## Search over pressure for a target mean nearest-neighbour distance of Pd2TeSe (P-6m2)

Target: a mean nearest-neighbour distance of 2.506 Å (tolerance 0.001 Å) for Pd2TeSe (P-6m2), to be reached by adjusting the pressure. Method PBEsol, code VASP. The available settings are 0, 1, 2 and 3 GPa, and runs at any other setting are not possible.

Starting at 3 GPa gives 2.492 Å.
The current value is too low. Since pressure usually brings the atoms closer together, the next run uses 2 GPa, which gives 2.499 Å.
From the last two runs, a linear estimate gives roughly 1.0 GPa. The closest setting that can be used is 1 GPa. It yields 2.507 Å.
This matches the target within tolerance. Three runs in total.